Using LDA in VASP 6.6.1, we will search for the pressure at which the lattice parameter a of MoC (P6_3/mmc) comes to 2.848 Å, allowing a deviation of 0.002 Å. For this question, the allowed settings are 0, 4, 8 and 12 GPa. A run at any other setting is not possible.

At 0 GPa, the first run comes out at 2.880 Å.

So far the value is too high. Since pressure usually shortens the lattice parameters, the next setting should lie on the side this points to, so we try 8 GPa. It gives 2.858 Å.

A straight line through the last two runs reaches the target at about 11.6 GPa. The nearest available setting is 12 GPa, which gives 2.848 Å.

Here the result matches the target of 2.848 Å within the tolerance, and the search ends.